## Screening of crystals of space group Cm that contain silicon for formation energy

The objective is to find, among 10 crystals of space group Cm that contain silicon, a crystal whose formation energy is −0.488 eV/atom within 0.040 eV/atom. Each candidate is calculated separately with PET-OMat-S in UPET 0.3.1.

The following table summarises the mean nearest-neighbour distance of the candidates, taken from earlier calculations.

```
candidate     mean nearest-neighbour distance (Å)
Ni7IrSi8                                     2.31
Si3Sn2C3                                     1.92
Ni5Pt3Si8                                    2.33
Si4Ge3SnPbC3                                 2.10
Si3Ge2SnN8                                   1.89
Ni2SiGe                                      2.32
Si5Ge5SnC                                    2.27
SiGe3C                                       2.09
Ni5Pd3Si8                                    2.33
TiNbSiGe                                     2.61
```

Among crystals of space group Cm that contain silicon, a larger mean nearest-neighbour distance has in earlier results mostly gone with a lower formation energy. The choice of candidates is guided accordingly.

A first calculation, for Si3Sn2C3, gives 0.486 eV/atom. With the result too high, a candidate with a larger mean nearest-neighbour distance is selected, namely Ni5Pt3Si8 at 2.33 Å. It yields −0.541 eV/atom. Drawing a straight line through the two most recent results gives a mean nearest-neighbour distance of roughly 2.31 Å. Among those left, Ni7IrSi8 (2.31 Å) is nearest and yields −0.511 eV/atom. The target is met by Ni7IrSi8, at −0.511 eV/atom. In total, three runs were required.